Target: a lattice parameter c of 4.3541 Å for BaPt5 (P6/mmm), within 0.0030 Å. The setting varied is share of Pt replaced by Ag, and each run is carried out with MACE-MPA-0 in MACE. Runs are possible at 0, 3.33, 6.67 and 10 % and at no other setting.

At 10 %, the initial run yields 4.3972 Å.

The first run used a setting at the end of the available range, and its result was too high. Only settings on one side therefore remain, and the next to try is 6.67 %, which gives 4.3753 Å.

Drawing a straight line through the two most recent points suggests about 3.4 %. The closest setting that can be used is 3.33 %, yielding 4.3550 Å.

As this falls within the tolerance, the search is complete after three runs.